## Searching among crystals of space group Cm for a given mean nearest-neighbour distance

The goal is a mean nearest-neighbour distance of 2.304 Å, to within 0.030 Å, among 12 crystals of space group Cm. Candidates are calculated one after another with PBE in the unnamed code.

The mean atomic mass of each candidate is already known:

```
candidate	mean atomic mass (u)
Zn2CdO3	49
GaB5Sb6	71
Mg2ZnSi3N6	24
ZnGeO3	37
GePb2C	125
Ge3Sn5	101
Y2HfNbO7	51
AlIn3P2N2	58
Zn2Cd3Se2S3	72
GaAl3N4	26
VFe5Ge2Sn2	71
AlGa4InN6	42
```

Earlier results for crystals of space group Cm show that those with a higher mean atomic mass mostly have a larger mean nearest-neighbour distance. This guides the choice of candidates.

The calculation for AlGa4InN6, the first candidate, yields 1.954 Å. Since that is too low, Zn2Cd3Se2S3, with a higher mean atomic mass of 72 u, is next. Result: 2.448 Å. A straight line through the last two results puts the target at a mean atomic mass of about 63 u. Nearest among the rest is AlIn3P2N2 (58 u), which gives 2.175 Å. Below the target. Next is GaB5Sb6, whose mean atomic mass is higher at 71 u, with a result of 2.312 Å. The crystal fits the target 2.304 Å. The search is finished.